Which of 10 crystals that contain silicon has a minimum direct gap of 3.8 eV, within 0.1 eV? We calculate the minimum direct gap with AM05 in VASP, one candidate at a time. All calculations start from crystal structures relaxed with PBEsol.

The mean atomic mass of the candidates is already available and is listed here.

```
candidate           mean atomic mass (u)
Si5GeN8 (I-4)                       23.2
HfSi5N8 (I-4)                       30.8
HfTiSiSnO8 (Pmmm)                   41.8
ZnSiO3 (Ibam)                       28.3
ZnSiO3 (R-3)                        28.3
Si5GeN8 (Pm)                        23.2
Si4GeC5 (I-4)                       24.5
Si5Ge (C2/m)                        35.5
LaTaSiGeO8 (I-4m2)                  45.7
SiO2 (C222_1)                       20.0
```

Earlier results show that, for crystals that contain silicon, the minimum direct gap is mostly smaller where the mean atomic mass is higher. This is the rule we use to pick candidates.

1. First up is HfTiSiSnO8. Its minimum direct gap is 1.4 eV.
2. Too low. The next candidate should have a lower mean atomic mass, so we pick ZnSiO3 (Ibam), with 28.3 u, and get 3.7 eV.

So this crystal is the one we were searching for, and we can stop here.